Which of 13 crystals that contain fluorine has a density of 5.613 g/cm³, within 0.100 g/cm³? Candidates are calculated one at a time with r2SCAN in VASP 6.6.1. Known values of mean atomic mass for each candidate are given in the table.

\begin{tabular}{lr}
\hline
candidate & mean atomic mass (u) \\
\hline
CsCdF3 (cubic perovskite) & 60.46 \\
NbCrF6 (I4/mmm) & 32.36 \\
KNaPdF4 (Fmm2) & 34.93 \\
NaSrCO3F (P-6m2) & 27.09 \\
Cs2ZrZn3F12 (R-3m) & 43.40 \\
Cs2CrF6 (Fm-3m) & 47.98 \\
CsKAl2F8 (P-4m2) & 31.50 \\
Li2SnF6 (P-31m) & 27.40 \\
TiSF2 (P4/mmm) & 29.48 \\
ScAuF4 (R-3m) & 52.99 \\
Cs2PtBr3F3 (Fmm2) & 84.18 \\
LiNb4O5F (P4/mmm) & 43.41 \\
BaCoF4 (Cmc2\_1) & 45.38 \\
\hline
\end{tabular}

Earlier results for crystals that contain fluorine show that those with a higher mean atomic mass mostly have a higher density. This was used to guide the choice.

The first candidate is Cs2CrF6, with a density of 4.041 g/cm³.

The result is too low, so a crystal with a higher mean atomic mass is chosen next: CsCdF3, with 60.46 u. It gives 5.555 g/cm³.

Since the result agrees with 5.613 g/cm³, this crystal is the one that was looked for.